Which of 12 crystals of four elements had a maximum zone-centre phonon frequency without LO shift of 289.7 cm⁻¹, within 20.0 cm⁻¹? We calculated one candidate after another with PET-OMAD-S in UPET. Values of bulk modulus for all candidates were already available from earlier calculations:

| candidate | structure | bulk modulus (GPa) |
|---|---|---|
| Ga3In2AuAs6 | P3m1 | 61 |
| ZrTaCN | P4/mmm | 270 |
| Zn3Be2Te3Se2 | R3m | 57 |
| CsSn2PCl6 | P4/mmm | 27 |
| Ti2Pt2SiGe | P-4m2 | 164 |
| AlGa2AsP2 | I-4m2 | 75 |
| Hf2NbC2N | I4mm | 251 |
| Al2GaBiAs2 | P3m1 | 54 |
| Zn3Be2TeS4 | R3m | 74 |
| Na2Zn2SiSe | P4mm | 36 |
| Ba2GaSbO6 | P4/mmm | 136 |
| Mg2CdAsP | P3m1 | 60 |

Earlier results for crystals of four elements showed that those with a higher bulk modulus mostly had a higher maximum zone-centre phonon frequency without LO shift, and this guided the choice.

We started with Ti2Pt2SiGe, which gave 341.2 cm⁻¹. To bring the value down, we picked AlGa2AsP2, with a lower bulk modulus of 75 GPa, and obtained 427.0 cm⁻¹. The result for AlGa2AsP2 moved away from the target, against the rule of thumb, so the bulk modulus was not all that counted. The search went on. To bring the value down, we picked CsSn2PCl6, with a lower bulk modulus of 27 GPa, and obtained 191.6 cm⁻¹. Following a straight line through the last two points to a bulk modulus of about 47 GPa, we chose Al2GaBiAs2 (54 GPa). The result was 344.7 cm⁻¹. A linear estimate from the last two results gave a bulk modulus of about 44 GPa. The closest remaining candidate was Na2Zn2SiSe (36 GPa), which gave 291.6 cm⁻¹. This was the crystal being looked for, and the search ended there.